Let me now determine at which strain along [010] under uniaxial stress the uniaxial stress of TaSeN (P2_1/c) equals 3.249 GPa to within 0.300 GPa. I calculate it with r2SCAN, running VASP 6.6.1. My calculations are limited to the following settings: -1.6, -0.8, +0.8 and +1.6 %.

To start, I take +0.8 % and get 1.819 GPa. I have a value that is too low. Because more stretching needs more tensile stress, the next setting to try is +1.6 %, and it yields 3.111 GPa. The result lies within the tolerance of the target, so I am done after two runs.